Which isotropic strain gives TiB2 (P6/mmm) a pressure of 6.0 GPa, to within 0.9 GPa? Calculations with PBEsol in the unnamed plane-wave code are used to find out. Consider only -3, -2.5, -2, -1.5, -1, -0.5, +0.5, +1, +1.5, +2, +2.5 and +3 %, since runs at any other setting are not possible here.

A first calculation at +2.5 % gives -17.2 GPa. The value so far is too low. Since compressing the lattice raises the pressure, the next setting is +1 %. It gives -7.6 GPa. A straight line through the last two runs reaches the target at about -1.12 %. The nearest available setting is -1 %, which gives 8.6 GPa. A linear estimate based on the last two runs gives about -0.68 %. At -0.5 %, the nearest available setting, the result is 4.1 GPa. The search ends without a setting that meets the target 6.0 GPa. The results for the neighbouring settings -1 % and -0.5 % bracket it, yet both lie outside the tolerance. Setting -0.5 % comes closest, with 4.1 GPa. By linear interpolation, the target would be reached at about -0.71 %.